This entry determines, by calculations with PET-OMAD-S+D3(BJ) in UPET, the strain along [11-20] under uniaxial stress that brings the density of GaIn3As3P (R3m) to 5.448 g/cm³ within 0.007 g/cm³. Runs can be performed only at -3, -1.5, 0, +1.5 and +3 %.

The initial run is made at 0 % and gives 5.477 g/cm³.

It is known that stretching a crystal usually lowers its density. With the current value too high, the appropriate next setting is therefore +1.5 %, giving 5.447 g/cm³.

The result meets the target within the tolerance, and the search stops here, after two runs.